**Mean nearest-neighbour distance of GaAlN2 (P3m1) as a function of share of Ga replaced by B**

The share of Ga replaced by B at which the mean nearest-neighbour distance of GaAlN2 (P3m1) comes to 1.70 Å, within 0.01 Å, is sought. Calculations were performed with PET-MAD-S 1.6 in UPET. No settings other than 0, 33.3, 66.7 and 100 % were considered in the calculations.

First, a run at 33.3 % is performed, giving 1.77 Å. The result lies above the target. To find the direction, a second run is performed at 66.7 %, which yields 1.70 Å. The target 1.70 Å is thereby reached within the tolerance, and no further runs were made.